We look for the thickness of a hydrogen-capped film with (111) faces that brings the ionisation energy of C (diamond) to 3.640 eV within 0.030 eV, using PBE+D2 in Quantum ESPRESSO 7.5. Only 4.1, 8.2, 12.3 and 16.4 Å are available as settings for the runs.

We begin with 16.4 Å. The result is 3.443 eV. The first run uses the extreme setting and gives a value that is too low. Only settings on one side remain, so the search moves to 8.2 Å, which gives 3.656 eV. This matches the target 3.640 eV within the tolerance, so no further run is needed. The search uses two runs.